**SrTiO3 (cubic perovskite): pressure required for a target change in volume per atom**

Calculations with PBE in VASP serve to find the pressure at which the change in volume per atom of SrTiO3 (cubic perovskite) equals -2.016 % within 0.300 %. No settings other than 4, 8, 12 and 16 GPa were accessible to the calculations.

Starting at 8 GPa, the result is -4.209 %. This is too low, and a single run does not show which way to go, so a second run is made at 16 GPa. It gives -7.634 %.

By a linear estimate from the last two runs, the target lies at about 2.9 GPa. The nearest setting, 4 GPa, yields -2.223 %. This falls within the tolerance, which concludes the search.

All runs are collected in the table below, in chronological order.

| pressure (GPa) | change in volume (%) |
|---|---|
| 8 | -4.209 |
| 16 | -7.634 |
| 4 | -2.223 |